Which of 12 crystals of space group R3m has a band gap of 3.3 eV, within 0.1 eV? The band gap is calculated for one candidate at a time, with mBEEF in VASP.

We start from known values of the formation energy. Earlier calculations give them for all candidates, as listed below.

| candidate | formation energy (eV/atom) |
|---|---|
| GaAlP2 | -0.6198 |
| Ca2AuN | -0.8406 |
| Ba2AuN | -0.7126 |
| Sn4Se7S | -0.3261 |
| KNaNb2O6 | -2.7706 |
| YScIn2N4 | -0.8806 |
| Mg2AuN | -0.6965 |
| ScAlIn2N4 | -0.6657 |
| ZnAlSbS | -0.5228 |
| KNbO3 | -2.7961 |
| ScGaIn2N4 | -0.3985 |
| ZnAlPS | -0.8424 |

Earlier results for crystals of space group R3m show a trend. Those with a higher formation energy mostly have a smaller band gap. We use this to guide the choice. We start with ZnAlSbS, which gives 0.5 eV. The value falls short of the target. KNaNb2O6, whose formation energy is lower at -2.7706 eV/atom, is calculated next. It gives 3.3 eV. This crystal meets the target. The search took two runs.